At which biaxial strain in the (0001) plane does the minimum optical phonon frequency of ZnNiSe2 (R-3m) reach 71.7 cm⁻¹, within 0.7 cm⁻¹? Calculations with PET-OMat-S in UPET answer this. The choice is limited to -2.4, -1.6, -0.8 and 0 %, since runs are possible only there.

At −2.4 %, the first run gives 73.3 cm⁻¹. At the first setting, which lies at one end of those available, the value is too high. It follows that the next candidate is −1.6 %. This run gives 69.8 cm⁻¹. The search ends without a match. Settings −2.4 % and −1.6 % are neighbours whose results enclose 71.7 cm⁻¹, yet both miss the tolerance. The best available is −2.4 % (73.3 cm⁻¹), and interpolating between the two gives about −2.03 %.